The minimum direct gap of crystals of four elements and how to select by it

Which of 10 crystals of four elements has a minimum direct gap of 1.86 eV, to within 0.06 eV? We calculate the minimum direct gap for one candidate at a time, using LDA in CP2K.

For each candidate, the volume per atom has been calculated before, and we gather these values in the table below.

| candidate | structure | volume per atom (Å³) |
|---|---|---|
| YAl2GaN4 | C2/m | 9.92 |
| Al4SbAs2P | P-42m | 23.12 |
| AlGaSbAs | P3m1 | 25.04 |
| Zr3TiSe2O6 | Pm | 14.32 |
| FeTe2C2N2 | C2/m | 17.59 |
| MgZrB2O6 | R-3 | 9.67 |
| Al2GaIn2Sb5 | Imm2 | 30.26 |
| ZnCdSnO4 | Imma | 12.46 |
| GaInTeSe | P3m1 | 28.73 |
| AlGaSbAs | I2_12_12_1 | 25.03 |

Earlier results for crystals of four elements show that volume per atom and minimum direct gap mostly move in opposite directions, so that a larger volume per atom tends to go with a smaller value of minimum direct gap. We use this to guide the choice among the candidates.

The first candidate is FeTe2C2N2, and its minimum direct gap comes out as 0.65 eV. That falls short, so we pick a candidate with a smaller volume per atom, namely YAl2GaN4 (9.92 Å³), which yields 1.88 eV. We have therefore found the crystal we were looking for, after two runs in total.